Search among crystals that contain lutetium for a given minimum direct gap

Among 12 crystals that contain lutetium, one with a minimum direct gap of 4.76 eV, within 0.20 eV, is sought. The minimum direct gap is obtained with PBEsol in VASP 6.6.1, one candidate per run.

Earlier calculations provide the mean nearest-neighbour distance of all candidates. They are collected in the table below.

| candidate | mean nearest-neighbour distance (Å) |
|---|---|
| LiLuO2 (I4_1/amd) | 2.17 |
| LuYAl2O6 (R3) | 2.00 |
| LaLuSe3 (Pnma) | 2.78 |
| LuTeF (R-3m) | 2.64 |
| LuScSi2O7 (C2) | 1.73 |
| LuNbO4 (Cmmm) | 2.01 |
| LuScNi2Sb2 (R3m) | 2.61 |
| LuTaO4 (Cmmm) | 2.01 |
| Lu2Te3 (R-3c) | 2.97 |
| LaLuAl2O6 (P-3m1) | 1.94 |
| Na3LuF6 (P2_1/c) | 2.17 |
| CsLuCdTe3 (Cmcm) | 3.00 |

The candidates are crystals that contain lutetium. For such crystals that contain lutetium, earlier results link a larger mean nearest-neighbour distance with a smaller minimum direct gap in most cases. The choice relies on this link.

Starting with LuTeF, the result is 0.72 eV. To bring the value up, LuScSi2O7 is calculated next, with a smaller mean nearest-neighbour distance of 1.73 Å. It yields 4.85 eV. The result matches the target of 4.76 eV within the tolerance, so this crystal is the one sought.